Target: a longitudinal speed of sound of 5.772 km/s ± 0.100 km/s. Candidates: 8 crystals that contain calcium. Method: PBE, the unnamed code, one candidate per run.

Values of volume per atom from earlier calculations are given for all candidates in the table below.

| candidate | structure | volume per atom (Å³) |
|---|---|---|
| BaCaRu2O6 | Fm-3m | 12.611 |
| SrCaSn2O6 | P4/mmm | 13.628 |
| SrCa2 | C2/c | 46.152 |
| Ca2NbBiO6 | Amm2 | 21.770 |
| Ca2YInTe5 | P2_1 | 32.869 |
| CaMnSe2 | I4_1/amd | 23.065 |
| CaZrSi2 | Amm2 | 20.084 |
| Ca3PbF8 | P4/mmm | 14.930 |

Among crystals that contain calcium, earlier calculations indicate that a larger volume per atom usually goes with a lower longitudinal speed of sound, and the search is guided accordingly.

The calculation of SrCaSn2O6, as first candidate, yields 6.765 km/s. Too high. Moving to a larger volume per atom, the search takes Ca2NbBiO6, whose volume per atom is 21.770 Å³, and obtains 4.180 km/s. Estimate (straight line through the last two results): volume per atom about 16.756 Å³. Nearest remaining: Ca3PbF8 (14.930 Å³). Result: 5.128 km/s. After three runs, the search was stopped. The selection rule, applied to the data collected, places the required volume per atom between 13.628 Å³ and 14.930 Å³. No untried candidate lies within these bounds. Nearest result: Ca3PbF8, with 5.128 km/s.